We search for the strain along [0001] under uniaxial stress that sets the volume per atom of MgZnO2 (P3m1) to 11.898 Å³ within 0.010 Å³. Each run uses vdW-DF-C09 in SIESTA. Calculations are available only at -3, -1.5, 0, +1.5 and +3 %.

At 0 %, the first calculation yields 11.972 Å³.

The result to date is too high. The next step follows from the fact that stretching a crystal usually gives it more volume. Setting -3 % gives 11.844 Å³.

A linear estimate places the target near -1.7 %. The closest available setting is -1.5 %. The run gives 11.897 Å³.

The search is complete after three runs, as this result lies within the tolerance.